# Crystals that contain calcium screened for a target formation energy

This entry records the search for a crystal, among 8 crystals that contain calcium, with a formation energy of −1.074 eV/atom, within 0.060 eV/atom. The formation energy is calculated with PBEsol in VASP 6.6.1, one candidate at a time. Earlier calculations provide the volume per atom for every candidate, as given in the following table.

\begin{tabular}{lrr}
\hline
candidate & structure & volume per atom (Å³) \\
\hline
CaMnZnO4 & I4mm & 10.726 \\
CaPb2TeO6 & Fm-3m & 13.992 \\
CaAs2O6 & P-31m & 11.609 \\
CaCoNiSb2 & I-4m2 & 19.651 \\
Ca2Hf2SnCl5 & Immm & 23.189 \\
CaSc2ZrO6 & I-42m & 12.030 \\
Ca3Zn4As4 & Immm & 19.932 \\
CaMg2 & P6/mmm & 28.140 \\
\hline
\end{tabular}

In earlier results for crystals that contain calcium, those with a larger volume per atom have, for the most part, a higher formation energy. The selection of candidates takes this into account.

1. Calculated first, CaAs2O6 gives a formation energy of −1.898 eV/atom.
2. This lies below the target. With its larger volume per atom of 13.992 Å³, CaPb2TeO6 is calculated next and gives −1.640 eV/atom.
3. A straight line through the last two results puts the target at a volume per atom of about 19.220 Å³. Among the remaining candidates, CaCoNiSb2 comes nearest, with 19.651 Å³, and it gives −0.410 eV/atom.

After three runs, the search is closed without a result. The rule used to select candidates, taken together with the values already computed, places the required volume per atom between 13.992 Å³ and 19.651 Å³. No untried candidate lies in this range. Of the crystals examined, CaPb2TeO6 came nearest, with −1.640 eV/atom.